Matching a target volume per atom in GaN (wurtzite) by varying the strain along [1-100] under uniaxial stress

We want to find the strain along [1-100] under uniaxial stress at which GaN (wurtzite) has a volume per atom of 11.58 Å³, allowing a tolerance of 0.01 Å³. The calculations use r2SCAN in VASP 6.6.1. We were able to run the calculations at -2.4, -1.2, 0, +1.2 and +2.4 %, and at no other settings.

At 0 %, the starting point, the result is 11.43 Å³. With the value too low, the choice of the next setting follows from the fact that stretching a crystal usually gives it more volume. Accordingly, +2.4 % is tried next, and it yields 11.58 Å³. The search is therefore complete after two runs.